For CoNi2Cu2 (R3m), runs with SevenNet-l3i5 in SevenNet search for the biaxial strain in the (0001) plane that brings the density to 8.97 g/cm³, within 0.01 g/cm³. At settings other than -0.5, 0, +0.5 and +1 %, no runs can be done.

Starting at +0.5 % yields 8.87 g/cm³.

Next is −0.5 %, chosen because stretching a crystal usually lowers its density and the value so far is too low. It gives 8.97 g/cm³.

That meets the target of 8.97 g/cm³: −0.5 %, with 8.97 g/cm³, after two runs.